### Which of the films with (010) faces has the wanted ionisation energy

Among 16 films with (010) faces, we look for an ionisation energy of 7.31 eV, within 0.10 eV. Calculations with r2SCAN in VASP 6.6.1 test the candidates one after another.

Below is the band gap of each candidate, taken from earlier calculations.

| candidate | crystal structure | film | band gap (eV) |
|---|---|---|---|
| Ga3InAs2P2(010) | Cm | 6.0 Å | 0.67 |
| SrCaZn4P4(010) | C2/m | 8.0 Å | 1.62 |
| V2CdO6(010) | C2/m | 7.2 Å | 3.11 |
| BiSI(010) | Pnma | 4.2 Å | 2.64 |
| AlGa2As2P(010) | Imm2 | 11.9 Å | 1.25 |
| AlGa3As2P2(010) | Cm | 7.9 Å | 1.45 |
| AlGaO3(010) | Cc | 5.6 Å | 3.72 |
| GaIn4Sb3As2(010) | Cm | 6.7 Å | 0.49 |
| HgP4(010) | P2_1/c | 15.6 Å | 0.70 |
| LaTaO4(010) | P2/c | 11.3 Å | 4.41 |
| NaHS(010) | P2_1/m | 9.0 Å | 3.86 |
| Ta2O5(010) | Cmmm | 6.6 Å | 2.38 |
| AlBN2(010) | Cm | 5.3 Å | 2.41 |
| Ga4Sb3As(010) | Cm | 4.3 Å | 1.30 |
| ZnCdSe2(010) | Pmc2_1 | 21.6 Å | 1.59 |
| AlInBSb3(010) | Cm | 6.2 Å | 0.28 |

A rule from earlier results applies to films with (010) faces. Those with a larger band gap mostly have a higher ionisation energy. So the band gap guides the choice.

We start with AlGa2As2P(010). The result is 5.43 eV. The value is below the target. Next is AlGaO3(010), with a larger band gap of 3.72 eV. It gives 7.35 eV. It meets the tolerance. This crystal is the answer, found after two runs.